We search for the thickness of a hydrogen-capped film with (100) faces that gives SiSn (Pmma) an electron affinity of 3.833 eV within 0.030 eV. The electron affinity is calculated with LDA in GPAW. Only the settings 4.1, 8.3, 12.4 and 16.6 Å are available for calculation.

The search starts at 8.3 Å, which gives 3.604 eV.

This is below the target. Since one run gives no direction, a second is made at 12.4 Å. The result is 3.821 eV. This is within the tolerance. The search is complete.